Finding the thickness of a film with (0001) faces at which LiNbO3 (R-3) reaches a target mean nearest-neighbour distance

To answer at which thickness of a film with (0001) faces the mean nearest-neighbour distance of LiNbO3 (R-3) reaches 1.9253 Å within 0.0010 Å, runs with PBEsol in Quantum ESPRESSO 7.5 are carried out. Only the settings 4.7, 9.4, 14.2 and 18.9 Å were available for the runs.

With 14.2 Å as the first setting, the result is 1.9225 Å. One run does not reveal in which direction a higher value lies, so a second run is made at 18.9 Å. The result is 1.9260 Å. Here the tolerance is met, and the search stops after two runs in total.